The target is a band gap of 4.516 eV for AlN (rock salt), within 0.010 eV, and the setting to be found is the pressure. All runs use PW91 in GPAW 26.7.0. Calculations can be run only at the following settings: 0, 1.5, 3 and 6 GPa.

Starting at 1.5 GPa, the calculation gives 4.467 eV. Since the result is too low and the direction is not known from a single run, we try 6 GPa. This gives 4.626 eV. Drawing a straight line through the last two results gives about 2.9 GPa for the target. The closest setting that can be run is 3 GPa. It gives 4.521 eV. With this result inside the tolerance, the search for 4.516 eV is complete after three runs.